Problem: at which strain along [100] under uniaxial stress does the minimum direct gap of SiGe5P6 (Cm) reach 0.56 eV, within 0.01 eV? We answer this with calculations using PBE+D3(BJ) in GPAW 26.7.0. Only the settings -1.2, 0, +1.2 and +2.4 % are available for the calculations.

The first run is at 0 %. It gives 0.45 eV. We are below the target. To find the direction, we make a second run at -1.2 %. It yields 0.39 eV.

A straight line through the last two runs reaches the target at about +2.2 %. The nearest available setting is +2.4 %. It gives 0.56 eV. The result agrees with the target 0.56 eV within the tolerance. We stop after three runs.